### Searching crystals of space group Pmn2_1 for a wanted Young's modulus

We want to find which of 14 crystals of space group Pmn2_1 has a Young's modulus of 387.5 GPa, within 8.0 GPa. We calculate the Young's modulus for one candidate at a time with PET-OMat-S in UPET 0.3.1.

Each candidate's volume per atom is known from earlier calculations. The values are as follows.

```
candidate  volume per atom (Å³)
ZrTaSiGe                   17.8
MnFeB2                      8.2
AlNiPdBi                   17.4
HgGeB2C                    14.9
Fe3NiP2                    11.0
HfTaSiGe                   17.7
GaNi2As                    13.7
Ni2SiGe                    12.9
HfVSi2                     15.1
PdRuSi2                    14.2
GaBPN                      11.9
TiTaSiGe                   16.2
MgCuSe2                    23.8
NiMoSi2                    12.8
```

The choice follows a trend from earlier results. In crystals of space group Pmn2_1, the Young's modulus is mostly lower when the volume per atom is larger. Our first calculation treats GaBPN and gives a Young's modulus of 279.0 GPa. Because the result is too low, we move to a smaller volume per atom and choose MnFeB2 (8.2 Å³). Its result is 381.9 GPa. The search stops here, after two runs, because this crystal meets the target closely enough.